Screening crystals that contain lanthanum for a target maximum zone-centre phonon frequency without LO shift

The question is which of 11 crystals that contain lanthanum has a maximum zone-centre phonon frequency without LO shift of 915.9 cm⁻¹, within 30.0 cm⁻¹. The maximum zone-centre phonon frequency without LO shift is calculated for one candidate at a time with MACE-MPA-0 in MACE. Earlier calculations provide volume per atom for all candidates, as summarised below.

| candidate | structure | volume per atom (Å³) |
|---|---|---|
| La2LuYO6 | Cm | 14.9 |
| Ba2LaInCu2O7 | Pmm2 | 15.4 |
| LaZrN2 | R-3m | 14.7 |
| LaScTaNbO8 | P2 | 13.2 |
| La4MgP4O | P-43m | 24.8 |
| La3Pd3As4 | I-43d | 22.9 |
| La2CdSi | Amm2 | 29.0 |
| La2YSc3O9 | P4/mmm | 13.3 |
| LaCo2SiGe | I4mm | 16.6 |
| La2Ag2Si3O10 | I4/mmm | 11.4 |
| LaMnCu | Imma | 18.9 |

For crystals that contain lanthanum, earlier results show that a larger volume per atom mostly goes with a lower maximum zone-centre phonon frequency without LO shift. This was used to guide the choice.

A first calculation for La2LuYO6 yields 526.6 cm⁻¹. This is too low, so a crystal with a smaller volume per atom is taken next: La2Ag2Si3O10, with a volume per atom of 11.4 Å³. It gives 902.8 cm⁻¹. The search therefore stops here, since this is the crystal that was sought.